The objective was a work function of 4.22 eV, within 0.06 eV, from one of 14 films that contain gallium. Candidates were calculated one after another in the unnamed plane-wave code with PBEsol.

Earlier calculations had given the following values of mean nearest-neighbour distance for the candidates.

| candidate | crystal structure | film | mean nearest-neighbour distance (Å) |
|---|---|---|---|
| GaIn2AsN2(010) | Imm2 | 5.6 Å | 2.13 |
| SrZnGaPt(11-20) | R3m | 8.7 Å | 2.65 |
| Cr2GaC(10-10) | P6_3/mmc | 4.9 Å | 2.10 |
| Ti3Ga(0001) | P6_3/mmc | 16.1 Å | 2.75 |
| Li2Ga(010) | Cmcm | 9.4 Å | 2.69 |
| La2Al2GaAs(010) | Imm2 | 8.7 Å | 2.68 |
| GaCuO2(10-10) | R-3m | 4.3 Å | 1.83 |
| Ga4Ru3(001) | C2/m | 4.8 Å | 2.49 |
| GaNiPdAs(010) | Pmn2_1 | 5.6 Å | 2.40 |
| HfGaNi(10-10) | P-62m | 17.6 Å | 2.53 |
| Lu2AlGaB8(010) | Amm2 | 9.2 Å | 1.95 |
| Ga5Sb2P3(110) | – | 10 Å, Sb at the surface | 2.37 |
| Al4GaCo5(101) | P4/mmm | 11.1 Å | 2.41 |
| TiGa3(111) | Cu3Au type | 9.1 Å | 2.69 |

For films that contain gallium, earlier results indicated that the work function was mostly smaller where the mean nearest-neighbour distance was larger. The search made use of this.

The first candidate was TiGa3(111), with a work function of 4.35 eV.

The value was above the target. Ti3Ga(0001) followed, with a larger mean nearest-neighbour distance of 2.75 Å, and yielded 4.18 eV.

This crystal fulfilled the target, 4.22 eV, and the search ended after two runs.